**Crystals of space group R-3m with a specified volume per atom**

Problem: which of 11 crystals of space group R-3m has a volume per atom of 10.90 Å³ within 0.50 Å³? The volume per atom is calculated one candidate at a time with MACE-MPA-0 in MACE. Known mean atomic mass of the candidates:

```
candidate   mean atomic mass (u)
Ag2ICl                     94.52
FeNiSi4                    37.81
Fe3Ru3S8                   51.94
Sc2Al2InN5                 32.87
KLuF4                      48.34
SrCu4As2                   70.24
Ni3Pd                      70.62
GeSnTe2                   111.63
Ca3P2O8                    23.86
Al2Fe3Mo3                  63.67
TiCo                       53.40
```

For crystals of space group R-3m, earlier results indicate that the volume per atom is mostly larger where the mean atomic mass is higher. The search uses this as a guide.

Starting with Ni3Pd, the calculated volume per atom is 12.22 Å³. Too high. Next: Al2Fe3Mo3, with a lower mean atomic mass (63.67 u). Result: 13.45 Å³. Deviation: the result for Al2Fe3Mo3 lies further from the target, although its mean atomic mass suggested otherwise. The mean atomic mass is not decisive by itself. The search is continued. Since the value lies above the target, Fe3Ru3S8 is chosen for its lower mean atomic mass of 51.94 u. It yields 15.75 Å³. The result for Fe3Ru3S8 does not follow the rule of thumb and moves away from the target. The mean atomic mass alone does not govern the outcome. The search continues. Since the value lies above the target, Sc2Al2InN5 is chosen for its lower mean atomic mass of 32.87 u. It yields 10.65 Å³. This is the crystal sought. The search is complete after four runs.